## Finding a wanted density of states near the Fermi level among films with (001) faces that contain carbon

Question: which of 13 films with (001) faces that contain carbon has a density of states near the Fermi level of 0.16 states/eV per atom, within 0.01 states/eV per atom? The density of states near the Fermi level is calculated with PBE in GPAW 26.7.0, one candidate at a time.

Each candidate's mean nearest-neighbour distance, taken from earlier calculations:

\begin{tabular}{lrrr}
\hline
candidate & crystal structure & film & mean nearest-neighbour distance (Å) \\
\hline
HfTiC2(001) & – & 9 Å, Hf at the surface & 2.15 \\
HfTaWC3(001) & – & 10 Å, W at the surface & 2.19 \\
Ta2VC3(001) & Immm & 18.6 Å & 2.15 \\
Hf2Ta4V3C9(001) & – & 14 Å, Hf at the surface & 2.14 \\
Sc2Nb3C5(001) & – & 11 Å, Sc at the surface & 2.18 \\
ZrHfC2(001) & – & 9 Å, Zr at the surface & 2.29 \\
TiTa2C3(001) & Immm & 18.8 Å & 2.18 \\
ZrTa2C3(001) & Immm & 19.3 Å & 2.23 \\
ZrTiC2(001) & – & 9 Å, Ti at the surface & 2.17 \\
NbMoC2(001) & – & 9 Å, Mo at the surface & 2.14 \\
TaNb2C3(001) & Immm & 9.5 Å & 2.17 \\
Zr2Ta3C5(001) & – & 11 Å, Zr at the surface & 2.23 \\
HfTa2C3(001) & – & 10 Å, Ta at the surface & 2.22 \\
\hline
\end{tabular}

The choice is guided by earlier results for films with (001) faces that contain carbon: a larger mean nearest-neighbour distance has mostly come with a lower density of states near the Fermi level.

Starting with Ta2VC3(001), the calculated density of states near the Fermi level is 0.53 states/eV per atom. To come down, the next choice is ZrTa2C3(001), whose mean nearest-neighbour distance of 2.23 Å is larger. It gives 0.31 states/eV per atom. A straight line through the last two results puts the target at a mean nearest-neighbour distance of about 2.28 Å. Of those left, ZrHfC2(001) comes nearest (2.29 Å) and gives 0.16 states/eV per atom. This is the crystal that was wanted, and the search ends.